# Adjusting the lattice parameter c of HfO2 (P4_2/nmc) by share of Hf replaced by Ti

Using PBE in Quantum ESPRESSO 7.5, we look for the share of Hf replaced by Ti at which HfO2 (P4_2/nmc) reaches a lattice parameter c of 5.2466 Å, allowing a deviation of 0.0030 Å. The calculations can only be run at the following settings: 0, 25, 50, 75 and 100 %.

At 75 %, the starting point, the result is 5.2850 Å. The result is too high, but from one point we cannot yet see the direction. A second run at 50 % gives 5.2590 Å.

We continue in the same direction to 25 %, since the last step did not go far enough, and obtain 5.2474 Å. The result therefore meets the target of 5.2466 Å within the tolerance, and we end the search.